The question was which of 11 crystals with the wurtzite structure has a lattice parameter c of 6.3826 Å, within 0.0700 Å. We calculated the lattice parameter c for one candidate at a time with PW91 in SIESTA.

For each candidate, the mean atomic mass was known beforehand:

```
candidate  mean atomic mass (u)
ZnS                       48.72
InP                       72.90
InAs                      94.87
WN                        98.92
GaN                       41.87
MgSe                      51.64
HgSe                     139.78
SiSn                      73.40
BP                        20.89
ZnSe                      72.18
MgTe                      75.95
```

The choice followed earlier results for crystals with the wurtzite structure, in which a higher mean atomic mass was mostly accompanied by a larger lattice parameter c.

A first calculation for InP gave 6.9297 Å. Since the result was too high, we chose ZnS, with a lower mean atomic mass (48.72 u). Its result was 6.2713 Å. Following a straight line through the last two points, we aimed for a mean atomic mass of about 52.81 u. The nearest remaining crystal, MgSe at 51.64 u, gave 6.8938 Å. The search ended without a match. Based on the results so far and the rule that guided the search, the wanted crystal should have had a mean atomic mass between 48.72 u and 51.64 u, but none of the untried candidates fell in that range. The closest result was that of ZnS, at 6.2713 Å.